Selecting among films with (110) faces by electron affinity

The task is to find which of 8 films with (110) faces has an electron affinity of 1.60 eV, within 0.06 eV. The electron affinity is calculated for one candidate at a time with optB88-vdW in SIESTA.

Earlier calculations give the band gap of each candidate, listed below.

| candidate | crystal structure | film | band gap (eV) |
|---|---|---|---|
| Cd3Te2S(110) | – | 14 Å, S at the surface | 0.8 |
| Cd3Te2Se(110) | – | 14 Å, Se at the surface | 1.0 |
| LiCl(110) | rock salt | 3.6 Å | 5.4 |
| CdSnP2(110) | I-42d | 6.3 Å | 0.6 |
| Si(110) | diamond | 7.7 Å, H-capped | 1.4 |
| CdTe(110) | – | 14 Å, Te at the surface | 1.1 |
| ZrSnS4(110) | Imma | 7.7 Å | 0.7 |
| SiC(110) | zinc blende | 12.3 Å, H-capped | 2.0 |

In films with (110) faces, the electron affinity is mostly smaller when the band gap is larger, as earlier results show. The search uses this trend to pick candidates.

The first run, for CdTe(110), yields an electron affinity of 4.08 eV. Since the value is above the target, a crystal with a larger band gap is chosen next. This is LiCl(110), at 5.4 eV, and it gives 1.61 eV. That is within the tolerance, which ends the search with this crystal.